Among 12 crystals that contain platinum, the search is for a crystal with a volume per atom of 18.61 Å³, allowing 0.30 Å³. Each candidate's volume per atom is computed in turn with PBE+D3(BJ) in VASP 6.6.1.

The candidates are listed below together with their mean atomic mass, which is known beforehand.

```
candidate   structure  mean atomic mass (u)
CdPtBr6          R-3m                 98.36
PtMoTeSe3        P3m1                109.26
TiPtS4           P3m1                 61.86
PdPtTe2S2          Pm                103.47
PtW3Se6S2        P3m1                107.05
NbPt2S6          C2/m                 75.05
NiPtSe2           R3m                102.93
HfPt3Se7S          Pm                112.38
Hf2Pt3Se10      P-3m1                115.46
TiPtTe4          P2/m                125.56
PtWS4            C2/m                 84.53
ZrPtP2F2           Pm                 64.37
```

For crystals that contain platinum, earlier work suggests a general tendency: where the mean atomic mass is higher, the volume per atom is mostly larger as well. The search makes use of this.

The first candidate is PtMoTeSe3, whose volume per atom comes out as 20.99 Å³. Too high, then. Moving to a lower mean atomic mass leads to CdPtBr6 (98.36 u), for which the calculation returns 34.15 Å³. The outcome for CdPtBr6 runs against the rule of thumb and takes the value away from the target. Other factors besides the mean atomic mass must play a part, and the search continues. With the value above the target, TiPtS4 is chosen for its lower mean atomic mass of 61.86 u. Its result is 18.80 Å³. This crystal is therefore the one sought, and the search ends here.